This search looks for the biaxial strain in the (001) plane that brings the band gap of TaNbO5 (Pmn2_1) to 2.050 eV within 0.020 eV, using VASP with PBEsol. You can choose from -3, -1.5, 0, +1.5 and +3 %. Other settings cannot be run.

The first run, at +1.5 %, gives 2.170 eV. This is too high. To find out which way the value moves, we make a second run at +3 % and get 2.279 eV. Going by a straight line through the two latest results, the target should be at roughly −0.2 %. So we take 0 %, the nearest available, and obtain 2.060 eV. Since the value is within the tolerance, the workflow stops at this point.